Searching films that contain yttrium for a given surface energy

I searched 11 films that contain yttrium for a surface energy of 1.8 J/m², with a tolerance of 0.1 J/m², calculating one candidate at a time with PET-OMAD-S in UPET 0.3.1. Earlier calculations give the mean nearest-neighbour distance of each candidate, listed in the table below.

```json
[
  {"candidate": "YPbPS(110)", "crystal structure": "P4/mmm", "film": "8.6 Å", "mean nearest-neighbour distance (Å)": 2.800},
  {"candidate": "LaYO3(11-20)", "crystal structure": "P-3m1", "film": "3.8 Å", "mean nearest-neighbour distance (Å)": 2.168},
  {"candidate": "YN(110)", "crystal structure": "rock salt", "film": "8.6 Å", "mean nearest-neighbour distance (Å)": 2.311},
  {"candidate": "Y2O3(0001)", "crystal structure": "P-3m1", "film": "11.8 Å", "mean nearest-neighbour distance (Å)": 2.261},
  {"candidate": "YSc2AlN4(010)", "crystal structure": "Cm", "film": "7.9 Å", "mean nearest-neighbour distance (Å)": 2.043},
  {"candidate": "LaY4N5(11-20)", "crystal structure": "R-3m", "film": "7.0 Å", "mean nearest-neighbour distance (Å)": 2.229},
  {"candidate": "YPtSb(110)", "crystal structure": "half-Heusler", "film": "9.2 Å", "mean nearest-neighbour distance (Å)": 2.724},
  {"candidate": "NaYS2(11-20)", "crystal structure": "R-3m", "film": "8.0 Å", "mean nearest-neighbour distance (Å)": 2.644},
  {"candidate": "Y2ScGaN4(11-20)", "crystal structure": "R3m", "film": "8.2 Å", "mean nearest-neighbour distance (Å)": 2.136},
  {"candidate": "YSe(001)", "crystal structure": "rock salt", "film": "17.1 Å", "mean nearest-neighbour distance (Å)": 2.799},
  {"candidate": "YAu(110)", "crystal structure": "CsCl type", "film": "12.7 Å", "mean nearest-neighbour distance (Å)": 2.968}
]
```

For films that contain yttrium, earlier results show that those with a larger mean nearest-neighbour distance mostly have a lower surface energy, so I used that to guide the choice.

1. First I calculated YPbPS(110) and got 0.5 J/m².
2. That is too low. The next candidate has a smaller mean nearest-neighbour distance. It is LaY4N5(11-20), at 2.229 Å, and it gives 1.8 J/m².

That matches 1.8 J/m², so this is the crystal I was after, found in two runs.